# Strain along [11-20] under uniaxial stress required for a target minimum direct gap in W4Se7S (P3m1)

Sought: the strain along [11-20] under uniaxial stress that gives W4Se7S (P3m1) a minimum direct gap of 1.587 eV ± 0.010 eV. Method: GFN1-xTB. Program: tblite. Calculations are available only at -3, -2, -1 and 0 %.

The first run, at 0 %, gives 1.383 eV. Run 1 was placed at a boundary setting and returned a value below the target. All remaining candidates lie on one side of it. The next run, at −1 %, returned 1.450 eV.

A straight line through the last two runs reaches the target at about −3.0 %. The nearest available setting is −3 %, which gives 1.589 eV. The deviation from the target 1.587 eV is within the tolerance, so the search stops here.

Complete list of runs, in order of execution:

```
strain (%)  minimum direct gap (eV)
0                             1.383
−1                            1.450
−3                            1.589
```